Band gap of Al2GaAs3 (Imm2) as a function of biaxial strain in the (001) plane

To locate the biaxial strain in the (001) plane that brings the band gap of Al2GaAs3 (Imm2) to 1.32 eV (tolerance 0.02 eV), we carried out a series of PBEsol calculations with VASP. Calculations are available only at the following settings: 0, +1, +2 and +3 %.

The first setting, +2 %, gives a value of 1.05 eV.

This lies below the target. A second run at +1 %, needed to determine the direction of change, yields 1.19 eV.

From a linear estimate based on the last two runs, the target should be reached near +0.1 %. The run at 0 %, the nearest available setting, gives 1.32 eV.

With the target of 1.32 eV reproduced within the tolerance, the search is complete.

For reference, all calculations are collected below in the sequence in which they were carried out.

```
strain (%)	band gap (eV)
2	1.05
1	1.19
0	1.32
```